The strain along [001] under uniaxial stress at which the band gap of Si2GeO6 (C222) attains 4.50 eV, within 0.01 eV, was located by means of PBEsol calculations in VASP. Runs are available at 0, +1, +2 and +3 % and at no other settings.

An initial calculation at 0 % returned 4.57 eV. An extreme setting was used for the first run, and its value exceeded the target. The remaining candidates therefore all lay to one side of it. Moving to +2 % gave 4.50 eV. The result is within the tolerance, and no further runs were needed. In total the search took two runs.